## Target density: a search among crystals of space group P4/nmm

This memo tracks a search through 10 crystals of space group P4/nmm for a density of 2.2 g/cm³, within 0.2 g/cm³. Each candidate is run separately with PBE+D3(BJ) in VASP 6.6.1. The mean atomic mass of each candidate is already known and is listed below.

```
candidate  mean atomic mass (u)
LiMgAs                       35
NiS                          45
NaAlSi                       26
P2Te2O                       67
GdBrO                        84
Sb2Se                       107
CuI                          95
LuBiS2O                      93
Sb2S                         92
PbO                         112
```

Within crystals of space group P4/nmm, the density is mostly higher when the mean atomic mass is higher, based on earlier results. We lean on that here. Starting with Sb2S, we get a density of 6.5 g/cm³. Since the value is too high, we try NaAlSi, which has a lower mean atomic mass of 26 u. Result: 2.2 g/cm³. The search is done, since this crystal is the match. Total: two runs.